**Which thickness of a film with (11-20) faces brings AlInAs2 (P3m1) to the wanted band gap**

You wanted to know at which thickness of a film with (11-20) faces AlInAs2 (P3m1) has a band gap of 1.4 eV, to within 0.1 eV. I ran PBEsol in VASP at several settings to find out. Runs are possible at 4.1, 8.3, 12.4 and 16.6 Å and at no setting in between.

At 12.4 Å, the first result was 1.1 eV. Since the value was too low and a single run gives no direction, I tried 16.6 Å next and got 1.0 eV.

On the other side, at 8.3 Å, the result was 1.4 eV, after the last step had gone the wrong way. With that, the target of 1.4 eV is met within the tolerance, and the search is done.